# Tuning the uniaxial stress of BaSrTi2O6 (P4/mmm) by strain along [100] under uniaxial stress

At which strain along [100] under uniaxial stress does the uniaxial stress of BaSrTi2O6 (P4/mmm) reach 6.60 GPa, within 0.70 GPa? Calculations with PBEsol in the unnamed code answer the question. Calculations are available only at -2.4, -1.2, +1.2 and +2.4 %.

At -2.4 %, the first calculation gives -7.39 GPa. The value found up to this point is too low. More stretching needs more tensile stress, so the search moves to -1.2 %, where the result is -3.60 GPa.

The last two runs, joined by a straight line, point to about +2.0 %. The nearest setting on offer is +2.4 %. It gives 6.69 GPa. Since the value is now within the tolerance, no further runs are needed. The search took three runs in all.